Goal: one of 11 crystals of two elements with a basal-plane product of resistivity and mean free path of 15.7 ×10⁻¹⁶ Ω m², within 0.7 ×10⁻¹⁶ Ω m². Candidates are calculated singly with PBE in VASP 6.6.1.

The volume per atom of each candidate is known from earlier calculations and is listed below.

| candidate | structure | volume per atom (Å³) |
|---|---|---|
| NiRu | P4/mmm | 12.4 |
| V2N | rutile | 10.7 |
| LuPd2 | I4/mmm | 18.6 |
| CuMo3 | R-3m | 15.3 |
| W2Mo | I4/mmm | 16.0 |
| VSe | NiAs type | 17.8 |
| Ca2N | R-3m | 24.1 |
| Al3Mo2 | I4/mmm | 15.5 |
| ScAu2 | I4/mmm | 18.7 |
| ZnPd | P4/mmm | 14.5 |
| RhMo | R-3m | 14.9 |

Among crystals of two elements, a larger volume per atom has mostly gone with a larger basal-plane product of resistivity and mean free path in earlier results, and this guides my choice.

The search begins with LuPd2. Its basal-plane product of resistivity and mean free path is 14.1 ×10⁻¹⁶ Ω m². Since this falls short, the next candidate should have a larger volume per atom. I choose ScAu2, at 18.7 Å³, and get 16.2 ×10⁻¹⁶ Ω m². That matches the target of 15.7 ×10⁻¹⁶ Ω m² within the tolerance, and I stop after two runs.